For HfS2 (CdI2 type), the aim is a minimum direct gap of 3.51 eV, within 0.01 eV, and the number of layers needed for it is sought through calculations with PBE0@PBE in GPAW. All structures had first been relaxed with PBE+D3(BJ). Runs could be performed at 1, 2, 3 and 5 layers and at no other settings.

The first run, at 2 layers, gives 3.74 eV.

This is too high, and one run does not show which way to go, so a second run is made at 5 layers. It gives 3.52 eV.

The result falls within the tolerance, which concluded the search.